Worked exercise: finding the strain along [0001] under uniaxial stress that gives WMo3N4 (P-3m1) a chosen density

The density of WMo3N4 (P-3m1) depends on the strain along [0001] under uniaxial stress. We look for the strain along [0001] under uniaxial stress at which it equals 11.174 g/cm³, within 0.006 g/cm³. All runs use PBEsol in VASP 6.6.1. The calculations are limited to the settings -2.25, -1.5, -0.75 and 0 %.

Start with a run at 0 %. This gives 11.096 g/cm³. The value so far is too low. We know that stretching a crystal usually lowers its density. This tells us which side to search. The next setting is −0.75 %, and it gives 11.138 g/cm³. The linear estimate is −1.39 %. Of the available settings, −1.5 % is nearest. It yields 11.178 g/cm³. This is within the tolerance. The search ends here.

Here are all the runs in a single table. The rows follow the sequence of the work.

| strain (%) | density (g/cm³) |
|---|---|
| 0 | 11.096 |
| −0.75 | 11.138 |
| −1.5 | 11.178 |